To find, among 10 crystals that contain lanthanum, the one with a formation energy of −0.404 eV/atom, within 0.100 eV/atom, I calculated the candidates one by one using PBEsol in the unnamed plane-wave code.

I started from the known mean atomic mass of each candidate, listed in the table below.

```
candidate,mean atomic mass (u)
La2YO2 (I4/mmm),79.74
LaLuF6 (P2/m),53.48
La3AgIr8 (R3m),171.86
La6MgAl (P4/mmm),110.59
La4Mn3FeSi4 (I-42m),74.05
La2GaAg3O6 (C2/m),63.93
La4C4S3O (Cm),59.66
LaIn2BiO6 (R32),67.35
LaLuAl2O6 (P4/nbm),46.38
LaYCo4Au4As4 (Pm),110.79
```

Since earlier results for crystals that contain lanthanum show that a higher mean atomic mass mostly comes with a higher formation energy, I let this guide the choice.

My first choice was La2YO2, and its formation energy turned out to be −2.080 eV/atom. Since the result was below the target, I moved to LaYCo4Au4As4, with a higher mean atomic mass of 110.79 u, and got −0.348 eV/atom. This time the result was −0.348 eV/atom for LaYCo4Au4As4, close enough to −0.404 eV/atom, and two runs had been enough.